## Formation energy across crystals that contain sulfur: search for a target value

Using UPET with PET-OMat-S, candidates from 11 crystals that contain sulfur are calculated one by one until one has a formation energy of −0.500 eV/atom within 0.050 eV/atom.

Each candidate's mean atomic mass is known in advance and listed below.

```
candidate  structure  mean atomic mass (u)
Li8Se3S        Pm-3m                  27.0
Cd4Te2SeS         Cm                 102.0
Hg3SeS2         P3m1                 124.1
Pb3Se2S       I4/mmm                 135.3
Li2WSnS6          R3                  50.9
CuSbS2           R3m                  62.4
GaCuSeS         P3m1                  61.1
MgZnCd2S4         Cm                  55.3
GaInTeS           Pm                  86.1
CaTi2S4         P2/m                  37.7
CdPb2SeS2       P3m1                 111.7
```

Earlier results for crystals that contain sulfur show that those with a higher mean atomic mass mostly have a higher formation energy. This guides the choice. First up: MgZnCd2S4, with a formation energy of −0.865 eV/atom. Since the result falls short of the target, Cd4Te2SeS follows, with a higher mean atomic mass of 102.0 u, and yields −0.523 eV/atom. This crystal is the one sought, matching −0.500 eV/atom. The search ends after two runs.